The question is at which strain along [0001] under uniaxial stress the transverse strain of CdS (P6_3mc) equals 0.33 %, to within 0.03 %. It is answered by Stillinger-Weber calculations carried out in LAMMPS 22 Jul 2025. Runs are available only at the following settings: -1.5, -0.75, +0.75 and +1.5 %.

Run 1, at +1.5 %: -0.28 %. As a crystal that is stretched in one direction usually shrinks across it, a value that is too low indicates on which side to continue. The next run uses -0.75 % and yields 0.15 %.

A straight line through the last two runs reaches the target at about -1.69 %. The nearest available setting is -1.5 %, which gives 0.31 %. The tolerance is met. No further runs are made.